Using VASP 6.6.1 and PBE, we sought the biaxial strain in the (100) plane at which the density of Sr2HfRuO6 (P4/mmm) comes to 6.97 g/cm³, with a tolerance of 0.01 g/cm³. Runs are available only at -2.4, -1.6, -0.8 and 0 %.

A first calculation at -1.6 % yields 7.02 g/cm³.

-0.8 % is run next, because the value is too high and stretching a crystal usually lowers its density. It gives 6.95 g/cm³.

No available setting reaches 6.97 g/cm³ within tolerance. It lies between the results for the neighbours -1.6 % and -0.8 %, of which -0.8 % is closer, with 6.95 g/cm³. A straight line between them gives about -1.03 %.